The question is which share of Ge replaced by Sn brings the in-plane Young's modulus of GeC (single layer) to 141 N/m within 2 N/m. It is answered by runs with PBE+D3(BJ) in CP2K 2026.2. Results can be obtained at 0, 25, 50, 75 and 100 % only.

A first calculation at 25 % yields 128 N/m. This is below the target. To learn which way to go, a second run is made at 0 %. It gives 142 N/m. This meets the target of 141 N/m. The search took two runs. An exact value of 141 N/m would lie at about 1.8 %, by interpolation between the runs.